# Setting the strain normal to the plane of LuRu3B2 (P6/mmm) through the biaxial strain in the (0001) plane

For LuRu3B2 (P6/mmm), I look for the biaxial strain in the (0001) plane at which the strain normal to the plane comes to 2.3 %, within 0.2 %, using PET-OMat-S in UPET 0.3.1. Keep in mind that the setup allows -3, -1.5, +1.5 and +3 % and nothing else.

My first run is at -1.5 %. It gives 1.2 %. At this point the result is too low, and a crystal that is stretched in a plane usually gets thinner across it. That points to -3 %, and the run there gives 2.3 %. That result is close enough to 2.3 %, and the search ends after two runs.